This section seeks the pressure that brings the lattice parameter c of Ba2TaBiO6 (R-3) to 13.76 Å, within 0.04 Å. The calculations are done with PBEsol in the unnamed plane-wave code. Within this work, runs are possible at 0, 5, 10, 15 and 20 GPa and at no other settings.

With 15 GPa as the first setting, the result is 13.95 Å.

It is known that pressure usually shortens the lattice parameters. With the present value too high, the next run therefore uses 20 GPa, which yields 13.77 Å.

Since this result is close enough to the target of 13.76 Å, the search ends.